## Finding the biaxial strain in the (001) plane that gives MgO (rock salt) the wanted minimum direct gap

The task here is to find the biaxial strain in the (001) plane at which MgO (rock salt) has a minimum direct gap of 4.17 eV, allowing 0.02 eV either way. The calculations use PBEsol in SIESTA. For this question, I am limited to -1.6, -0.8, 0, +0.8 and +1.6 %.

At −1.6 % the calculation gives 4.61 eV.
My first run used a setting at the end of the range, and its value came out too high. Only settings on one side remain, so I try 0 % next, which gives 4.42 eV.
The linear estimate from the last two runs puts the target at about +2.11 %. The nearest setting I can use is +1.6 %, and there I get 4.18 eV.
The run at +1.6 % gives 4.18 eV and so meets the target. I stop here.